Runs with PET-MAD-S 1.6 in UPET were made to find the share of Te replaced by Se at which CdCu2SiTe4 (Aem2) had a maximum zone-centre vibration frequency of 376.6 cm⁻¹, within 3.0 cm⁻¹. Calculations could be carried out only at 12.5, 62.5, 87.5 and 100 %.

A first calculation was made at 12.5 %. The result was 347.9 cm⁻¹. A value that was too low came from the first run, which had used the setting at the end of the range. The search therefore continued with 87.5 % on the only side left, and this run gave 386.7 cm⁻¹.

From the last two runs, a linear estimate placed the target near 68 %. The nearest available setting, 62.5 %, gave 374.9 cm⁻¹. This value was accepted as within the tolerance, which ended the search.